# Setting the maximum zone-centre phonon frequency without LO shift of LaSe (rock salt) through the pressure

Target: a maximum zone-centre phonon frequency without LO shift of 189.68 cm⁻¹ for LaSe (rock salt), within 1.00 cm⁻¹. The setting varied is pressure, and each run is carried out with PBE in Quantum ESPRESSO 7.5. No intermediate settings are available, as runs are limited to 0, 1.5, 3 and 6 GPa.

The search begins with a run at 0 GPa. The result is 176.11 cm⁻¹.

With the first run at the limit of the range giving too low a value, the remaining settings all lie on one side of it. Of these, 3 GPa is taken next. The result is 189.24 cm⁻¹.

The result is close enough to 189.68 cm⁻¹, and the search stops here after two runs.